Sought is the pressure at which Si4Ge5Sn2C (Cm) has a lattice parameter b of 3.828 Å, within 0.005 Å. Calculations with PET-MAD-S 1.6 in UPET 0.3.1 are used. Calculations can be carried out only at 0, 2, 4 and 6 GPa.

Starting at 0 GPa, the result is 3.863 Å. It is known that pressure usually shortens the lattice parameters. With the current value too high, 2 GPa was therefore chosen next, and 3.825 Å was obtained. With this, 3.828 Å is matched within the tolerance after two runs, and the search is closed.